For Ga6PN5 (P31m), which biaxial strain in the (0001) plane gives a minimum direct gap of 1.329 eV, to within 0.004 eV? Calculations with PBE+D2, run in Quantum ESPRESSO 7.5, will tell us. Before these calculations, all structures were relaxed using PBEsol. Calculations can only be run at the following settings: 0, +0.5, +1 and +1.5 %.

The first calculation is made at +1.5 % and gives 1.301 eV. At the extreme setting the value is too low. With no setting further out to try, the search has to continue on the opposite side, and +1 % is the next candidate. Its result is 1.332 eV. As this falls within the tolerance, we stop the search, having made two runs in total. If we interpolate between the runs, exactly 1.329 eV corresponds to about +1.048 %.